The question was which of 11 crystals of the CsCl type has a maximum zone-centre phonon frequency without LO shift of 255.4 cm⁻¹, to within 5.0 cm⁻¹. I calculated the maximum zone-centre phonon frequency without LO shift for one candidate at a time with PET-OMat-S in UPET 0.3.1.

Here are the volumes per atom of the candidates, as known from previous calculations:

| candidate | volume per atom (Å³) |
|---|---|
| FeMo | 13.65 |
| FeNi | 11.45 |
| LiZn | 14.70 |
| ZrCu | 17.40 |
| NiGe | 13.11 |
| HfCu | 16.91 |
| NbCu | 15.35 |
| MnFe | 11.09 |
| CuRu | 12.85 |
| SrHg | 32.30 |
| TiCu | 14.55 |

Earlier results for crystals of the CsCl type show that those with a larger volume per atom mostly have a lower maximum zone-centre phonon frequency without LO shift, and I used that to guide the choice.

First up was TiCu, at 204.6 cm⁻¹.

With the result too low, I turned to MnFe, which has a smaller volume per atom (11.09 Å³), and obtained 259.8 cm⁻¹.

This crystal fits the target, so no further candidates needed checking.